### Matching the mean nearest-neighbour distance of BaMnSb2 (I4/mmm) to a goal through the strain along [110] under uniaxial stress

At what strain along [110] under uniaxial stress does the mean nearest-neighbour distance of BaMnSb2 (I4/mmm) come to 3.0626 Å, within 0.0008 Å? Calculations with r2SCAN in VASP answer this. The available settings are limited to -1.5, -0.75, 0, +0.75 and +1.5 %.

The first run, at 0 %, gives 3.0695 Å. Our current value is too high, and stretching a crystal usually moves its atoms apart. The search therefore moves to -0.75 %, which gives 3.0621 Å. The result is close enough to the target, so we are done after two runs.